Which of 13 crystals that contain zirconium has a density of 4.791 g/cm³, within 0.200 g/cm³? The density is calculated with PBE in CP2K 2026.2, one candidate at a time.

For every candidate the mean atomic mass is known in advance. It is given in the table below.

```
candidate,structure,mean atomic mass (u)
LiZr2SbO6,P4/mmm,40.7
CeZr3,Cu3Au type,103.4
Zr3MoN2,Imm2,66.3
ZrCo2NiGe4,Pm,69.8
BaZrHfPbO6,Pmmm,71.0
ZrSi2O6,C222,27.0
Zr3Ta3Sn2,Pmm2,131.7
ZrVSiGe,Pmm2,60.7
Zr2VW3,Cmmm,130.8
Zr2NbN3,P-3m1,52.9
ZrCu,Cm,77.4
Mg4ZrHfO8,C2/m,35.4
ZrRh,CsCl type,97.1
```

For crystals that contain zirconium, earlier results suggest that mean atomic mass and density rise together: a higher mean atomic mass usually means a higher density. This is how the candidates are chosen. Candidate 1 is ZrCu. The calculation gives 7.273 g/cm³. The result is too high. We move to a crystal with a lower mean atomic mass, LiZr2SbO6 (40.7 u), which gives 4.793 g/cm³. The result is within the tolerance. This is the crystal we were searching for.